### Identification of a crystal with a specified longitudinal speed of sound among crystals that contain mercury

Among 10 crystals that contain mercury, the one with a longitudinal speed of sound of 2.971 km/s, within 0.050 km/s, is sought. The longitudinal speed of sound is calculated with PET-OMAD-S in UPET for one candidate at a time. For each candidate, the volume per atom obtained in earlier calculations is shown below.

```
candidate          structure  volume per atom (Å³)
MgZnHgTe3               Imm2                31.900
RbHgBr3     cubic perovskite                33.449
Hg2SeS                    Cm                27.015
ZnHgS2                  P3m1                22.090
KNaHgTe2               P-4m2                36.318
Zn3Hg3TeS5              P3m1                23.545
ZnHgPd6                P-6m2                15.001
Ag3Hg             Cu3Au type                17.501
ZnHgS2                P4/mmm                18.169
Ba2HgH6               I4/mmm                14.308
```

In earlier results for crystals that contain mercury, the longitudinal speed of sound is mostly lower when the volume per atom is larger. The selection of candidates is based on this. For Ag3Hg, the first candidate, the calculated longitudinal speed of sound is 3.559 km/s. This result is above the target, so a crystal with a larger volume per atom is taken next: Hg2SeS, whose volume per atom is 27.015 Å³. It gives 2.980 km/s. This crystal is therefore accepted as the one looked for, and the search is concluded.